We looked among 10 crystals that contain beryllium for one whose maximum zone-centre phonon frequency without LO shift came to 491.5 cm⁻¹, within 5.0 cm⁻¹, calculating one candidate after another with PBEsol in VASP. The volume per atom of the candidates had been calculated before, and the values appear in the table below.

| candidate | structure | volume per atom (Å³) |
|---|---|---|
| BeSnAs2 | I-42d | 21.968 |
| Zn3Be2Se2S3 | R3m | 18.380 |
| BeSnP2 | I-42d | 19.528 |
| Mg2BeCdS4 | Cm | 20.730 |
| BeSnSb2 | I-42d | 27.653 |
| MgBeHg2Te4 | P3m1 | 31.159 |
| BeSnSeS | P3m1 | 23.569 |
| Be4CdSe3S2 | I-4m2 | 17.641 |
| Be4S3O | P-43m | 12.074 |
| Zn2Be2SeS3 | P3m1 | 17.398 |

The choice of candidates drew on a pattern seen earlier in crystals that contain beryllium: where the volume per atom was larger, the maximum zone-centre phonon frequency without LO shift was mostly lower.

1. First came BeSnAs2, and its maximum zone-centre phonon frequency without LO shift turned out to be 536.8 cm⁻¹.
2. With the result too high, the next pick was BeSnSeS, whose volume per atom was larger at 23.569 Å³. It gave 577.9 cm⁻¹.
3. The result for BeSnSeS moved away from the target, against the rule of thumb, so the volume per atom was not all that counted. The search went on. Since the value was above the target, MgBeHg2Te4 was tried next, with a larger volume per atom of 31.159 Å³. The result was 448.7 cm⁻¹.
4. A linear estimate from the last two results pointed to a volume per atom of roughly 28.645 Å³. The closest candidate left was BeSnSb2 (27.653 Å³), which gave 494.5 cm⁻¹.

The match was close enough to 491.5 cm⁻¹, and the search among the crystals ended with this one.